### Search over share of In replaced by Al for a given mean nearest-neighbour distance in SrIn2S4 (Cccm)

Calculations with PBE in VASP serve to determine the share of In replaced by Al at which SrIn2S4 (Cccm) reaches a mean nearest-neighbour distance of 2.4902 Å, within 0.0090 Å. Calculations can be carried out only at the following settings: 0, 25, 50, 75 and 100 %.

The search starts at 50 %, which gives 2.4247 Å. To find the direction, a second run is made at 0 %, because the first value is too low. The result is 2.5707 Å. Next, a linear estimate through the last two runs gives about 28 %, so the run is made at 25 %, the nearest available. It gives 2.4903 Å. The search is complete, since this value is within the tolerance.